**Adjusting the biaxial strain in the (0001) plane to set the mean nearest-neighbour distance of ZnSe (wurtzite)**

For ZnSe (wurtzite), the aim was to find the biaxial strain in the (0001) plane at which the mean nearest-neighbour distance came to 2.465 Å, to within 0.001 Å. This was done by calculations with PET-MAD-S 1.6, using UPET 0.3.1. Calculations could be performed at -1, 0, +1 and +2 %, and at these settings alone.

The search began at 0 %, where the value came out at 2.454 Å.

The value obtained so far was too low. Since stretching a crystal usually moves its atoms apart, the next run used +2 %, which gave 2.465 Å. This result met the target of 2.465 Å within the tolerance, which ended the search after two runs.